For KZnAs (P6_3/mmc), we look for the strain along [0001] under uniaxial stress at which the volume per atom comes to 25.878 Å³, allowing 0.040 Å³ either way. We use PBEsol in Quantum ESPRESSO 7.5 for each calculation. The available settings are 0, +1.2, +2.4 and +3.6 %, and runs can only be done at these values.

For a start, we try +2.4 %, which gives 26.173 Å³. Our result is too high, so we need to move the setting. We know that stretching a crystal usually gives it more volume. That points us to +1.2 %, which gives 25.899 Å³. That is close enough to the target of 25.878 Å³, so the search stops here after two runs.